Using HSE06@PBE in GPAW 26.7.0, we work through 10 crystals that contain germanium, one at a time, in search of a minimum direct gap of 1.0 eV within 0.2 eV. A relaxation with r2SCAN provides the crystal structures used here.

Each candidate comes with a known mean atomic mass, collected in the table below.

```json
[
  {"candidate": "ZrSiGe2O6 (Amm2)", "mean atomic mass (u)": 36},
  {"candidate": "Sr2Ge (Pnma)", "mean atomic mass (u)": 83},
  {"candidate": "BaGe6N8 (Imm2)", "mean atomic mass (u)": 46},
  {"candidate": "SiGe3 (C2/m)", "mean atomic mass (u)": 61},
  {"candidate": "Hf3Ge3N8 (P-6)", "mean atomic mass (u)": 62},
  {"candidate": "GeSnO4 (P-42_1m)", "mean atomic mass (u)": 43},
  {"candidate": "HfGe (zinc blende)", "mean atomic mass (u)": 126},
  {"candidate": "Hf4SiGeSn2O16 (P-4m2)", "mean atomic mass (u)": 55},
  {"candidate": "Ge2Bi2Te5 (Cm)", "mean atomic mass (u)": 133},
  {"candidate": "Hf3Ge3N8 (C2)", "mean atomic mass (u)": 62}
]
```

Earlier results for crystals that contain germanium show that those with a higher mean atomic mass mostly have a smaller minimum direct gap. This guides the choice of candidates.

For the first candidate, HfGe, the calculation yields 0.6 eV.

The result is too low. A lower mean atomic mass points to Sr2Ge, with 83 u, and the calculation gives 0.8 eV.

The value lies within the tolerance, so this is the crystal in question and no further candidates need checking.